Solution: choosing the share of I replaced by Cl that gives Bi2I5Br (single layer) its wanted lattice parameter a

Question: which share of I replaced by Cl gives Bi2I5Br (single layer) a lattice parameter a of 7.1951 Å, within 0.0300 Å? It is answered by runs with PET-MAD-S 1.6+D3(BJ) in UPET 0.3.1. Runs can be done only at 0, 40, 60, 80 and 100 %.

A first calculation at 40 % yields 7.3661 Å. That is too high, and one run alone does not show which way to go, so a second run is made at 80 %. It gives 7.0794 Å.

By a linear estimate from the last two runs, the target lies near 64 %. The closest setting available, 60 %, gives 7.1847 Å. Since this lies within the tolerance of the target value, no further runs are needed.